**Crystals of two elements screened for a target mean nearest-neighbour distance**

Which of 12 crystals of two elements has a mean nearest-neighbour distance of 2.5205 Å, within 0.0400 Å? To answer this, the mean nearest-neighbour distance is calculated with AM05 in Quantum ESPRESSO for one candidate after another.

The following table gives the mean atomic mass of every candidate. These values are known beforehand.

\begin{tabular}{lr}
\hline
candidate & mean atomic mass (u) \\
\hline
HfTa2 (cubic Laves) & 180 \\
PtRu (R-3m) & 148 \\
Mg3In (Cu3Au type) & 47 \\
NiAg3 (Cu3Au type) & 96 \\
ZnF2 (rutile) & 34 \\
SbSe (rock salt) & 100 \\
WN (WC type) & 99 \\
LaZn5 (P6/mmm) & 78 \\
Ti5Si3 (P6\_3/mcm) & 40 \\
VC (rock salt) & 31 \\
FeCo (CsCl type) & 57 \\
SiO2 (P3\_121) & 20 \\
\hline
\end{tabular}

For crystals of two elements, earlier results indicate that the mean nearest-neighbour distance is mostly larger where the mean atomic mass is higher. The choice of candidates follows this trend.

We start with SbSe, which gives 2.9537 Å. This is too high, so the next candidate has a lower mean atomic mass: Mg3In, whose mean atomic mass is 47 u. It gives 3.1613 Å. With Mg3In, the value moved away from the target despite the rule of thumb, so the mean atomic mass is not the whole story. The search carries on from here. Since the value is too high, the next choice is VC, with a lower mean atomic mass of 31 u. The result is 2.0562 Å. A straight line through the last two results puts the target at a mean atomic mass of about 38 u. Of the candidates left, Ti5Si3 comes nearest, at 40 u, and it gives 2.5452 Å. With this result, the search for a crystal near 2.5205 Å is complete.